This page records a search for the biaxial strain in the (001) plane that gives InP (zinc blende) a maximum zone-centre phonon frequency without LO shift of 292.02 cm⁻¹, within 0.80 cm⁻¹. All runs were made with PBE in GPAW 26.7.0. Only the settings -2, -1, 0, +1 and +2 % can be used for the runs.

A starting run at 0 % yields 286.47 cm⁻¹. This lies below the target. To see which way to go, a second run is made at −1 %, which gives 291.63 cm⁻¹. This result is accepted, as it falls within the tolerance of the target. The search required two runs.